I searched for the pressure that gives Cu2O (Pn-3m) a band gap of 0.843 eV, accepting a deviation of 0.010 eV. All runs used r2SCAN with VASP 6.6.1. It should be said that the calculations are restricted to 0, 4, 8, 12 and 16 GPa.

At 8 GPa, the calculation gives 0.902 eV.

The value is above the target. Since one point does not indicate the direction, I tried 0 GPa next, which gave 0.770 eV.

Drawing a straight line through the two most recent points puts the target near 4.4 GPa, so the next run is at 4 GPa, the closest setting available, and it yields 0.839 eV.

This lies within the tolerance, so the search ends here.